Goal: find which of 9 crystals of space group Cm that contain nitrogen has a mean nearest-neighbour distance of 2.23 Å, within 0.02 Å. The mean nearest-neighbour distance is calculated for one candidate at a time with MACE-MPA-0 in MACE.

For guidance, the known mean atomic mass of all candidates:

| candidate | mean atomic mass (u) |
|---|---|
| ZrHf2TiN4 | 69.0 |
| Sc3Al2GaN6 | 28.5 |
| Al2B3N5 | 15.6 |
| Ga2B3As2N3 | 36.4 |
| Zr3Ti3MoN7 | 43.7 |
| SiGeSN2 | 32.2 |
| Ga3BAs3N | 57.3 |
| Y2ScBN4 | 36.2 |
| Mg2ZrGeN4 | 33.6 |

Among crystals of space group Cm that contain nitrogen, a higher mean atomic mass has mostly gone with a larger mean nearest-neighbour distance in earlier results, so that guides which candidate to try.

Y2ScBN4 is calculated first and gives 1.79 Å. Since the value is too low, ZrHf2TiN4 is tried next for its higher mean atomic mass of 69.0 u. It gives 2.22 Å. Close enough to 2.23 Å, so this crystal is the one looked for.